**Searching crystals that contain aluminium for a chosen band gap**

One by one, 14 crystals that contain aluminium are calculated with r2SCAN in VASP, with the goal of finding a band gap of 3.56 eV within 0.20 eV.

Each candidate's formation energy is known from earlier calculations. These values are shown below.

| candidate | formation energy (eV/atom) |
|---|---|
| Al2GaIn5Sb2P6 (Pm) | -0.3345 |
| Al3Ga2As4P (Imm2) | -0.5727 |
| CrAl2FeCo4 (R-3m) | -0.3149 |
| AlInCu2O4 (C2/m) | -1.7812 |
| Ti3V3Al2C4 (P3m1) | -0.7780 |
| LaLu5ScAlO12 (Cm) | -3.7350 |
| Al3Ga2AsN4 (Imm2) | -0.8430 |
| ScAlN2 (I-42d) | -1.6914 |
| Al2GaInSb4 (P-4m2) | -0.2353 |
| AlPd8 (I4/mmm) | -0.3135 |
| TaNbAl2O8 (Immm) | -3.1381 |
| Cs2Al2As2O7 (Imm2) | -2.3605 |
| ScTa2AlO8 (P1) | -3.3180 |
| Al8Co3Ni (Pm-3m) | -0.2786 |

Among crystals that contain aluminium, a higher formation energy has mostly gone together with a smaller band gap in earlier results, and the search makes use of this. For TaNbAl2O8, the first candidate, the calculated band gap is 2.03 eV. That falls short of the target, which points to a lower formation energy. The next candidate is LaLu5ScAlO12 (-3.7350 eV/atom), and it yields 4.43 eV. A linear estimate from the last two results suggests a formation energy near -3.5186 eV/atom. The closest remaining candidate is ScTa2AlO8, with -3.3180 eV/atom, which yields 3.60 eV. This crystal is therefore the one being looked for, and the search stops.